I am looking for a crystal among 14 films with (11-20) faces whose electron affinity is 3.6 eV, give or take 0.1 eV. Each candidate is calculated separately with r2SCAN in VASP 6.6.1. The geometries come from an earlier relaxation with PBE.

The table below lists the band gap of each candidate from earlier calculations.

```
candidate           crystal structure                    film  band gap (eV)
Sr2H3I(11-20)                   P-3m1                  10.6 Å           2.84
Al3AsP2(11-20)                   P3m1                   9.9 Å           1.24
Al2Ga2InSb5(11-20)                R3m                   8.9 Å           0.98
SnPb4Se5(11-20)                  R-3m                   4.4 Å           1.63
CdS(11-20)                          –   8 Å, S at the surface           2.26
ZnS(11-20)                        R3m                   3.8 Å           3.50
AlAs(11-20)                  wurtzite                   4.0 Å           2.34
InAlN2(11-20)                    P3m1                   8.3 Å           1.28
MgZnO2(11-20)                     R3m                   8.2 Å           2.37
La2SO2(11-20)                   P-3m1                  10.2 Å           2.84
Mg2Zn8Te5S5(11-20)                  –  8 Å, Te at the surface           2.77
YAl2InN4(11-20)                  P3m1                   8.5 Å           1.65
Sc3AlN4(11-20)                   R-3m                   7.8 Å           0.58
In2TeC(11-20)                     R3m                   8.0 Å           0.79
```

Earlier results for films with (11-20) faces show that those with a larger band gap mostly have a smaller electron affinity. This relation guides the choice among the candidates.

For Al2Ga2InSb5(11-20), the first candidate, I get 3.9 eV.

That is too high, so the next candidate should have a larger band gap. I chose Al3AsP2(11-20), whose band gap is 1.24 eV. It gives 4.6 eV.

The rule of thumb fails for Al3AsP2(11-20), whose result is further from the target. I note that band gap is not decisive and go on. Since the result is above the target, I picked a crystal with a larger band gap: CdS(11-20), at 2.26 eV. It gives 4.1 eV.

The straight line through the last two results meets the target near a band gap of 3.28 eV, so I ran ZnS(11-20), whose band gap of 3.50 eV is the closest left. It gives 3.0 eV.

Since the result is below the target, I picked a crystal with a smaller band gap: Sr2H3I(11-20), at 2.84 eV. It gives 1.0 eV.

The result for Sr2H3I(11-20) moved away from the target, against the rule of thumb, so band gap is not the only factor. I continue the search. Since the result is below the target, I picked a crystal with a smaller band gap: AlAs(11-20), at 2.34 eV. It gives 3.6 eV.

This is the crystal I was looking for, so the search ends here.